## Films with (0001) faces: finding a crystal by its surface energy

Which of these 10 films with (0001) faces reaches a surface energy of 3.0 J/m²? A miss of up to 0.1 J/m² is allowed. We compute the surface energy of one candidate after another, using PET-OMat-S+D3(BJ) in UPET.

Earlier calculations give the mean nearest-neighbour distance of each candidate. They are listed below.

\begin{tabular}{lrrr}
\hline
candidate & crystal structure & film & mean nearest-neighbour distance (Å) \\
\hline
Sc2O3(0001) & P-3m1 & 16.7 Å & 2.11 \\
Lu2O3(0001) & P-3m1 & 17.3 Å & 2.21 \\
Gd2O3(0001) & P-3m1 & 17.5 Å & 2.31 \\
LaCl3(0001) & P6\_3/m & 6.6 Å & 2.79 \\
Ge3N4(0001) & P6\_3/m & 6.2 Å & 1.79 \\
B6As(0001) & R-3m & 7.9 Å & 1.74 \\
CaMg2Bi2(0001) & P-3m1 & 15.2 Å & 2.94 \\
Al2O3(0001) & R-3c & 4.4 Å & 1.75 \\
Si3N4(0001) & P6\_3/m & 5.9 Å & 1.67 \\
Rh2O3(0001) & R-3c & 9.3 Å & 1.98 \\
\hline
\end{tabular}

Earlier work on films with (0001) faces helps here. In those crystals, the surface energy mostly falls as the mean nearest-neighbour distance rises. So we pick candidates accordingly. We begin with Lu2O3(0001). It gives 1.1 J/m². That is too low. So we pick a crystal with a smaller mean nearest-neighbour distance: Si3N4(0001), whose mean nearest-neighbour distance is 1.67 Å. It gives 3.0 J/m². So this crystal is the one sought. We stop here.